## Finding the strain along [100] under uniaxial stress at which NiCuAg4Sn2 (Pm) has the desired mean nearest-neighbour distance

At what strain along [100] under uniaxial stress does the mean nearest-neighbour distance of NiCuAg4Sn2 (Pm) reach 2.6996 Å, within 0.0009 Å? This is determined by calculations with r2SCAN in VASP. Only the settings -1, -0.5, 0, +0.5 and +1 % are available for runs.

Starting at 0 %, the result is 2.6915 Å.

The value is too low, but a single run does not indicate the direction. A second run at +0.5 % gives 2.6867 Å.

By a linear estimate from the last two runs, the target lies near -0.84 %. The closest available setting, -1 %, gives 2.6998 Å.

This is within the tolerance, and the search ends here.